Screening crystals of space group Pa-3 for a specified density

The question was which of 13 crystals of space group Pa-3 has a density of 13.61 g/cm³, within 0.30 g/cm³. The density was calculated with HSE06 in the unnamed plane-wave code, for one candidate at a time. For each candidate, the mean atomic mass, which was known beforehand, is given in the following table.

| candidate | mean atomic mass (u) |
|---|---|
| PtBi2 | 204.3 |
| PdSe2 | 88.1 |
| CdO2 | 48.1 |
| SnO2 | 50.2 |
| MoP2 | 52.6 |
| NbO2 | 41.6 |
| HgO2 | 77.5 |
| MgO2 | 18.8 |
| PtSb2 | 146.2 |
| GeN2 | 33.5 |
| PtN2 | 74.4 |
| ZnO2 | 32.5 |
| PtSe2 | 117.7 |

The candidates were chosen with the help of earlier results for crystals of space group Pa-3, in which a higher mean atomic mass mostly goes together with a higher density. A value of 7.34 g/cm³ was obtained for PdSe2, the first candidate. Too low a result was obtained, and the next candidate, PtBi2, was picked for its higher mean atomic mass of 204.3 u. Its result is 13.35 g/cm³. This crystal is therefore the one that was looked for, and the search was ended there.